**A survey of crystals that contain osmium in pursuit of a target density**

Which of 14 crystals that contain osmium has a density of 9.44 g/cm³, within 0.40 g/cm³? The density is calculated with MACE-MPA-0 in MACE, one candidate at a time.

Each candidate's mean atomic mass is known from the outset and appears in the table below.

```
candidate  structure  mean atomic mass (u)
Li2TaOsO6         R3                  48.1
Sr2ZrOsO6     P4/mmm                  55.3
MgOsO3           R-3                  52.5
OsP2            Pnnm                  84.1
OsAs2           Pnnm                 113.4
NbAg2OsO6        R-3                  59.5
HgOs4Pb        P-6m2                 194.8
TaAlOs2      Heusler                 147.1
TiOsSb          P31m                 120.0
Ba2CaOsO6      Fm-3m                  60.1
SrZnOsO4        I4mm                  58.2
Na2OsO4        P-62m                  42.9
LiOsO3          R-3c                  49.0
Ba2AlOsO6      Fm-3m                  58.8
```

Among crystals that contain osmium, previous calculations indicate that a higher mean atomic mass usually goes with a higher density. This trend informs which candidate to examine next.

1. For LiOsO3, the first crystal examined, the result is 8.12 g/cm³.
2. Since the value is too low, the next candidate should have a higher mean atomic mass. NbAg2OsO6, with 59.5 u, gives 8.13 g/cm³.
3. The result falls short of the target, and the search turns to a higher mean atomic mass. The choice is Ba2CaOsO6, at 60.1 u, which yields 6.59 g/cm³.
4. Despite its mean atomic mass, Ba2CaOsO6 leaves the value further from the target than before. The guide is imperfect, and the search goes on from here. With the value below the target, OsAs2 is chosen for its higher mean atomic mass of 113.4 u. Its result is 10.95 g/cm³.
5. The target should lie near a mean atomic mass of 94.9 u, by a straight line through the last two results. OsP2 has 84.1 u, the nearest value left. The calculation gives 9.41 g/cm³.

This crystal is therefore the one sought, and the search ends here.